For AlRu (CsCl type), we look for the biaxial strain in the (111) plane that brings the volume per atom to 12.920 Å³, within 0.020 Å³. Each run uses PBEsol in the unnamed plane-wave code. The runs are limited to -2.25, -1.5, -0.75 and 0 %, and nothing in between.

At −2.25 %, our first calculation gives 12.794 Å³. Right now we are too low. Here the physics helps: stretching a crystal usually gives it more volume. That points us to −0.75 %, which gives 13.042 Å³. A straight line through the last two runs hits the target at about −1.49 %. The nearest setting we can use is −1.5 %, and it gives 12.915 Å³. We now hit 12.920 Å³ within the tolerance, which finishes the search after three runs.